### Selection of films with (0001) faces by work function

The search seeks, among 12 films with (0001) faces, one with a work function of 4.397 eV to within 0.060 eV, calculating each candidate in turn with PBEsol in the unnamed plane-wave code. Earlier calculations provide the mean nearest-neighbour distance for every candidate, as shown below.

| candidate | crystal structure | film | mean nearest-neighbour distance (Å) |
|---|---|---|---|
| NbSi2(0001) | – | 9 Å, Nb at the surface | 2.5620 |
| SnPb3(0001) | P6_3/mmc | 14.1 Å | 3.2824 |
| InAuSn(0001) | R-3m | 15.3 Å | 2.8385 |
| TiNiO3(0001) | R-3 | 13.6 Å | 1.8823 |
| Ti(0001) | hcp | 9.2 Å | 2.7057 |
| CuRu(0001) | – | 8 Å, Ru at the surface | 2.5234 |
| CuPd(0001) | – | 8 Å, Pd at the surface | 2.5170 |
| CoRu(0001) | – | 9 Å, Co at the surface | 2.4892 |
| Ti4Al3(0001) | P6_3/m | 9.0 Å | 2.7102 |
| Ti20Al9Ga6(0001) | – | 11 Å, Ga at the surface | 2.7073 |
| Nb3S4(0001) | P6_3/m | 6.7 Å | 2.3835 |
| MnFe2Ni9(0001) | P-3m1 | 18.2 Å | 2.4486 |

In earlier results for films with (0001) faces, those with a larger mean nearest-neighbour distance mostly showed a smaller work function. Candidates are chosen with this in mind. Starting with CuRu(0001), the result is 5.644 eV. The value is too high. InAuSn(0001) is calculated next, because its mean nearest-neighbour distance of 2.8385 Å is larger. The result is 4.184 eV. A straight line through the last two results puts the target at a mean nearest-neighbour distance of about 2.7925 Å. Of those left, Ti4Al3(0001) comes nearest (2.7102 Å) and gives 4.400 eV. This crystal meets the criterion, and the search concludes after three runs.